The target is a density of states near the Fermi level of 0.473 states/eV per atom ± 0.020 states/eV per atom for TaNbN2 (P-6m2). The required thickness of a film with (11-20) faces is found from PBEsol runs in VASP. The accessible settings are restricted to 4.4, 5.9, 7.4 and 8.9 Å.

At 4.4 Å, the result is 0.728 states/eV per atom. The opening run at an extreme setting came out too high, which leaves settings on one side only. At 7.4 Å, the value is 0.477 states/eV per atom. The result lies within tolerance, so the search stops after two runs.